# The biaxial strain in the (010) plane that brings ZrHf3 (Pmm2) to the wanted maximum zone-centre phonon frequency without LO shift

You want to know what biaxial strain in the (010) plane brings the maximum zone-centre phonon frequency without LO shift of ZrHf3 (Pmm2) to 147.45 cm⁻¹, give or take 0.90 cm⁻¹. I find out with PET-OMat-S in UPET. I can run the calculations at -2.4, -1.2, 0, +1.2 and +2.4 % and at no other settings.

I start at 0 % and get 141.99 cm⁻¹. Too low so far, and one point does not show which way to move. A second run at +1.2 % gives 136.50 cm⁻¹.

Going by a straight line through the last two points, the target lies at about −1.2 %. So I take −1.2 %, the nearest setting, which gives 148.03 cm⁻¹. It falls within the tolerance, which ends the search after three runs.